This search runs through 11 crystals with the rock-salt structure one by one. It stops at a minimum direct gap of 1.9 eV, within 0.2 eV. All calculations use PBE+SOC in Elk 10.4.9. The structures were relaxed beforehand with PBEsol.

For every candidate, the mean atomic mass is already known:

| candidate | mean atomic mass (u) |
|---|---|
| SnS | 75 |
| SrTe | 108 |
| SnSe | 99 |
| RbCl | 60 |
| AlN | 20 |
| RbBr | 83 |
| KCl | 37 |
| SnTe | 123 |
| RbF | 52 |
| MgO | 20 |
| SrS | 60 |

Earlier results cover crystals with the rock-salt structure. In these, the minimum direct gap is mostly smaller where the mean atomic mass is higher. The search uses this as a guide.

RbBr is calculated first. It gives 4.2 eV.

Too high. SnTe, with a higher mean atomic mass of 123 u, comes next. It yields 0.2 eV.

A straight line through the last two results points to a mean atomic mass of roughly 106 u. Among those left, SrTe is nearest with 108 u. Its result is 2.2 eV.

The search ends without a match. Based on the results so far and the rule that guided the search, the wanted crystal should have a mean atomic mass between 108 u and 123 u. No untried candidate falls in that range. The closest result was that of SrTe, at 2.2 eV.